Candidates: 9 films with (11-20) faces that contain tin. Wanted: an electron affinity of 3.205 eV, allowing 0.030 eV. Each is calculated in turn with WC in SIESTA. These calculations use geometries relaxed earlier with PBEsol. Table of band gaps for the candidates, taken from earlier calculations:

\begin{tabular}{lrrr}
\hline
candidate & crystal structure & film & band gap (eV) \\
\hline
Ge2Sn(11-20) & P3m1 & 8.5 Å, H-capped & 0.8 \\
CdSnP2(11-20) & P3m1 & 6.2 Å & 0.2 \\
Si3Sn(11-20) & R3m & 4.0 Å, H-capped & 2.0 \\
SnGeSiC(11-20) & R3m & 3.7 Å & 0.8 \\
SnPb4TeSe4(11-20) & R3m & 8.7 Å & 0.8 \\
Si2Ge3Sn(11-20) & P3m1 & 8.1 Å, H-capped & 1.2 \\
CdSnTe2(11-20) & R-3m & 4.4 Å & 0.8 \\
SiGe2Sn(11-20) & P3m1 & 8.2 Å, H-capped & 1.4 \\
GeSn2Te2Se(11-20) & P3m1 & 4.3 Å & 0.9 \\
\hline
\end{tabular}

Guide for the search: among films with (11-20) faces that contain tin, the band gap and the electron affinity have mostly moved in opposite directions in earlier results, a larger band gap going with a smaller electron affinity.

For Si3Sn(11-20), taken first, the calculated electron affinity is 2.978 eV.

The value is too low, so the next pick has a smaller band gap. SiGe2Sn(11-20), with 1.4 eV, gives 3.222 eV.

Match found: this is the crystal that was looked for. Search closed.